Grüneisen parameter across crystals of space group P-4m2: a targeted search

With PET-OMAD-S in UPET 0.3.1, 11 crystals of space group P-4m2 are calculated one at a time until a Grüneisen parameter within 0.04 of 0.50 is found.

The table below lists the shear modulus of each candidate, taken from earlier calculations.

```
candidate   shear modulus (GPa)
Ga3InP4                    38.4
Ga3InSb4                   23.5
AlGa3P4                    44.0
YScPt2Sb2                  53.3
Si3Ge                      48.0
GaAl3N4                   110.7
Be2TeS                     49.4
GaBSb2                     38.2
ZnCd2HgS4                  19.6
B2PN                      187.8
Hf2Ni2GeSn                 73.2
```

Earlier work on crystals of space group P-4m2 shows that a higher shear modulus is mostly found together with a larger Grüneisen parameter, and this is used to direct the search.

1. First to be calculated is Ga3InSb4, with 0.66.
2. Since the value lies above the target, ZnCd2HgS4 is chosen for its lower shear modulus of 19.6 GPa. Its result is 0.52.

The result matches the target of 0.50, so this crystal is the one looked for, found after two runs.